**Adjusting the pressure until VCoB2 (I-4m2) has the wanted mean nearest-neighbour distance**

For VCoB2 (I-4m2), I look for the pressure at which the mean nearest-neighbour distance comes to 1.956 Å, within 0.001 Å, using r2SCAN in the unnamed code. I can run the calculations at 0, 2.5, 5 and 7.5 GPa and at no other settings.

The first result, at 0 GPa, is 1.961 Å.

At this point the result is too high, and pressure usually brings the atoms closer together. That points to 2.5 GPa, and the run there gives 1.956 Å.

That is within the tolerance, and the search stops here.